This workflow searches 15 crystals of space group I4mm for a formation energy of -3.4163 eV/atom, accepting results within 0.1000 eV/atom. Each candidate is calculated in turn with WC in SIESTA 5.4.2.

The mean atomic mass of each candidate is already known and is listed below.

| candidate | mean atomic mass (u) |
|---|---|
| KFe2BiAs | 86.94 |
| TaSbO5 | 54.67 |
| Ni6SbTe2 | 81.01 |
| TaNbO5 | 50.55 |
| Ni6SbSe2 | 70.21 |
| Ba3CaCl4F4 | 55.82 |
| TaNb3Zn2Ge4Sb2 | 93.71 |
| TaNb3Ge4Sb2As2 | 95.30 |
| LaRhGe3 | 91.94 |
| TaSbSe5 | 99.65 |
| HfWO5 | 63.19 |
| Ni6SbS2 | 59.78 |
| TaNb3Ge4Bi2Sb2 | 117.64 |
| ZrWO5 | 50.72 |
| BaSrTi2O6 | 41.67 |

Earlier results for crystals of space group I4mm show that those with a higher mean atomic mass mostly have a higher formation energy, and this guides the choice of the next candidate.

We begin with ZrWO5, which gives -2.6500 eV/atom. The result lies above the target. We therefore move to a lower mean atomic mass and try BaSrTi2O6 (41.67 u), which gives -3.3997 eV/atom. This crystal meets the target of -3.4163 eV/atom, which concludes the search after two runs.